### Tuning the mean nearest-neighbour distance of InN (zinc blende) through the thickness of a film with (110) faces

The aim of this part of the work was to locate the thickness of a film with (110) faces for which the mean nearest-neighbour distance of InN (zinc blende) equals 2.05 Å within a tolerance of 0.01 Å. The calculations were carried out with PET-OMAD-S in UPET. Since runs are possible only at 3.5, 7.1, 10.6 and 14.1 Å, the answer is restricted to these values.

At 10.6 Å, the initial run gives 2.12 Å.

This value is too high, and since a single run does not show in which direction to proceed, a second calculation was performed at 7.1 Å, giving 2.11 Å.

The direction of the last step was correct, but its size was insufficient. A run further along, at 3.5 Å, gives 2.05 Å.

This is close enough to the target of 2.05 Å to fall within the tolerance, which ended the search.